# Determination of the strain along [001] under uniaxial stress at which InBN2 (P-4m2) attains a specified density

At which strain along [001] under uniaxial stress does the density of InBN2 (P-4m2) come to 6.40 g/cm³, to within 0.01 g/cm³? This is answered here by PBEsol calculations using VASP. The available settings are restricted to -1.5, 0, +1.5 and +3 %.

Starting at 0 %, the calculation yields 6.44 g/cm³. A value that is too high has been obtained up to this point. Given that stretching a crystal usually lowers its density, the next run is made at +1.5 %. The result is 6.40 g/cm³. The target of 6.40 g/cm³ is thus reached within the tolerance, and the search ends here.